From a set of 9 crystals of space group I-4, a crystal with a band gap of 3.87 eV, allowing a deviation of 0.20 eV, is to be found. Each candidate is calculated individually in SIESTA at the AM05 level. These calculations were performed on structures that had already been relaxed at the r2SCAN level.

Before the search, the mean atomic mass of each candidate is already available, as shown in the following table.

| candidate | mean atomic mass (u) |
|---|---|
| Hf2SiGeO8 | 49 |
| SiGeSn2O8 | 39 |
| Hg2GeSnAs4 | 112 |
| ZrHfNbVO8 | 45 |
| CdCu2GeTe4 | 103 |
| Cu2ZnSnS4 | 55 |
| Si4Ge5Sn | 59 |
| Zr2SiGeO8 | 34 |
| Hg2GeSnP4 | 90 |

Earlier results for crystals of space group I-4 show that those with a higher mean atomic mass mostly have a smaller band gap. This is used to guide the choice of candidates.

For SiGeSn2O8, the first candidate, the calculated band gap is 1.53 eV.

A lower mean atomic mass is sought in the next candidate because the last result lies below the target. This leads to Zr2SiGeO8, with 34 u, which gives 3.96 eV.

With this result inside the tolerance, the crystal is identified as the one sought, after two runs.